Using PW91 in SIESTA, we calculate the Fermi velocity of 10 crystals of the WC type one by one until a value of 7.5 ×10⁵ m/s, within 0.2 ×10⁵ m/s, is found. Earlier calculations provide the volume per atom of every candidate. These values are collected in the following table.

| candidate | volume per atom (Å³) |
|---|---|
| MoP | 14.7 |
| CuPt | 14.1 |
| NbP | 16.2 |
| WN | 10.4 |
| VN | 8.7 |
| TiSe | 17.7 |
| CoCu | 11.4 |
| SiC | 9.4 |
| WP | 14.8 |
| TiS | 15.1 |

We know from earlier results that, within crystals of the WC type, a larger volume per atom usually comes with a lower Fermi velocity, and we let this guide the choice.

Our first calculation is for MoP, and the result is 6.0 ×10⁵ m/s. Too low. Following the rule of thumb, we move to a smaller volume per atom and calculate CuPt (14.1 Å³), which gives 7.5 ×10⁵ m/s. This time the target is met. CuPt gives 7.5 ×10⁵ m/s, found after two runs.